The question was at which biaxial strain in the (100) plane the volume per atom of TlMo2BiO6 (Pmm2) reaches 13.498 Å³, within 0.050 Å³. I answered it with r2SCAN+rVV10 calculations in VASP. Runs are possible at -3, -1.5, 0, +1.5 and +3 % and at no setting in between.

I started at 0 %, which gave 13.033 Å³. With the current value too low, and given that stretching a crystal usually gives it more volume, the sensible next step was +1.5 %. It produced 13.255 Å³. The last two runs, joined by a straight line, point to roughly +3.1 %. I used +3 %, the closest available, and it gave 13.477 Å³. That was close enough, so the search ended after three runs.